### SrLi2Nb2O7 (I4/mmm): setting the density by biaxial strain in the (001) plane

Goal of this search: a density of 4.539 g/cm³ for SrLi2Nb2O7 (I4/mmm), with a tolerance of 0.005 g/cm³. The setting varied is biaxial strain in the (001) plane. Calculations use PBE in CP2K. For this search, the available settings are -1, 0, +1 and +2 %. Values in between cannot be calculated.

At 0 %, the first run gives 4.506 g/cm³.

Our value is too low. Because stretching a crystal usually lowers its density, the search moves toward -1 %. That run gives 4.536 g/cm³. It meets the tolerance. In total the search took two runs.